## Tuning the mean nearest-neighbour distance of Co3RuSi4 (R3) through the shear strain between [1-100] and [0001]

The shear strain between [1-100] and [0001] is varied until the mean nearest-neighbour distance of Co3RuSi4 (R3) lies within 0.001 Å of 2.325 Å. The mean nearest-neighbour distance is obtained with MACE-MPA-0 in MACE. Only the settings 0, +1.8, +3.6 and +5.4 % are available for calculation.

The search starts at +1.8 %, which gives 2.322 Å. The value lies too low. To find which way to go, the next run is at +3.6 %, and it gives 2.316 Å.

The result moved away from the target. A run on the other side, at 0 %, gives 2.325 Å. The deviation from 2.325 Å is within the tolerance. In total, the search took three runs.